We look for the biaxial strain in the (001) plane at which K2TaBr6 (Fm-3m) has an in-plane stress of 0.24 GPa, within 0.03 GPa, using PET-MAD-S 1.6 in UPET 0.3.1. Only the settings -1.5, -0.75, +0.75 and +1.5 % are available for runs.

At +0.75 %, the first result is 0.12 GPa.

The value so far is too low. Since more stretching needs more tensile stress, the next run uses +1.5 %, which gives 0.24 GPa.

The result lies within the tolerance, and the search is done after two runs.